# Tuning the volume per atom of TiS2 (CdI2 type) by strain along [11-20] under uniaxial stress

This section locates, by LDA calculations in CP2K, the strain along [11-20] under uniaxial stress for which the volume per atom of TiS2 (CdI2 type) equals 17.493 Å³ within 0.010 Å³. Calculations are available only at 0, +0.75, +1.5 and +2.25 %.

A first run at 0 % returns 17.263 Å³. It is known that stretching a crystal usually gives it more volume. As the result was too low, the search moved to +0.75 % and obtained 17.342 Å³.

The linear estimate from the last two runs places the target near +2.18 %. We run at +2.25 %, the closest available setting, and obtain 17.500 Å³. The result meets the target of 17.493 Å³ within the tolerance, ending the search after three runs.